Which of 12 crystals of space group Pm that contain platinum has a minimum optical phonon frequency of 48 cm⁻¹, within 2 cm⁻¹? We calculate the minimum optical phonon frequency for one candidate at a time, with MACE-MPA-0 in MACE. Here is the volume per atom of each candidate, as known from earlier calculations.

```
candidate      volume per atom (Å³)
Fe3Pt5                         14.6
CoNi2PtSi4                     12.8
NiPd4Pt3Si8                    14.6
HfPt7Si8                       15.7
TiPt7Si8                       15.2
Fe2NiPtB4                       8.7
ZrPt7Si8                       15.7
NiAg2PtSi4                     17.1
PdPt3Si3Ge                     15.5
PdPt2RuSi2Ge2                  15.5
Pd3PtSi2Ge2                    15.7
TiPt3Si3Ge                     15.6
```

The choice follows a trend from earlier results for crystals of space group Pm that contain platinum: a larger volume per atom mostly comes with a lower minimum optical phonon frequency.

We start with HfPt7Si8. The result is 32 cm⁻¹. We need a higher value, so we move to a smaller volume per atom. Fe3Pt5 has 14.6 Å³ and gives 47 cm⁻¹. This crystal fits the target of 48 cm⁻¹. We end the search here.